### Choosing the biaxial strain in the (100) plane for a wanted mean nearest-neighbour distance of Zr3S4 (Cmmm)

Which biaxial strain in the (100) plane brings the mean nearest-neighbour distance of Zr3S4 (Cmmm) to 2.531 Å, within 0.004 Å? PBE calculations in VASP give the answer. Runs are possible only at -3, -1.5, 0, +1.5 and +3 %.

Starting at 0 % gives 2.575 Å. Stretching a crystal usually moves its atoms apart. With the current value too high, the next setting is −1.5 %, which yields 2.553 Å.

A straight line through the two latest runs hits the target at about −3.0 %. At −3 %, the nearest available setting, the result is 2.531 Å. That is close enough to the target of 2.531 Å, and the search stops after three runs.